Calculations with G0W0@PBE in VASP are used to find the strain along [100] under uniaxial stress at which Ge3SnO8 (C2/m) has a band gap of 3.12 eV, within 0.01 eV. Before these calculations, all structures had been relaxed with r2SCAN. Calculations can be performed at -2, -1, 0, +1 and +2 % only.

At 0 %, the first run yields 3.18 eV. The result lies above the target. To find the direction, a second run at +2 % is needed, and it gives 3.11 eV. This is within the tolerance of the target, and the search ends after two runs.